The target is a density of states near the Fermi level of 1.229 states/eV per atom, with a tolerance of 0.020 states/eV per atom, among 14 crystals that contain nitrogen. Each candidate is calculated separately with PBE in GPAW 26.7.0.

Earlier calculations already provide the mean nearest-neighbour distance of all candidates:

| candidate | structure | mean nearest-neighbour distance (Å) |
|---|---|---|
| Hf2SN | Pmm2 | 2.413 |
| Ti2NbN3 | Immm | 2.129 |
| ZrTi2N3 | P-3m1 | 2.169 |
| HfTiN2 | P4/mmm | 2.208 |
| WN | wurtzite | 2.001 |
| CdSiN2 | P-6m2 | 2.141 |
| Fe4N | P-43m | 1.793 |
| TiN | WC type | 2.154 |
| TiTaNbN3 | Imm2 | 2.151 |
| HfSiCN | P4/mmm | 2.178 |
| Pb2NCl | R-3m | 2.742 |
| HfTiWN3 | P3m1 | 2.176 |
| Zr2PN | R-3m | 2.403 |
| Nb2CrN3 | Immm | 2.119 |

For crystals that contain nitrogen, earlier results link a larger mean nearest-neighbour distance to a lower density of states near the Fermi level in most cases. This is used to pick the next candidate.

For HfSiCN, the first candidate, the result is 0.283 states/eV per atom. The last result lies below the target. Going to a smaller mean nearest-neighbour distance, the choice is Fe4N with 1.793 Å, giving 1.228 states/eV per atom. The value is acceptably close to 1.229 states/eV per atom, which makes this crystal the answer.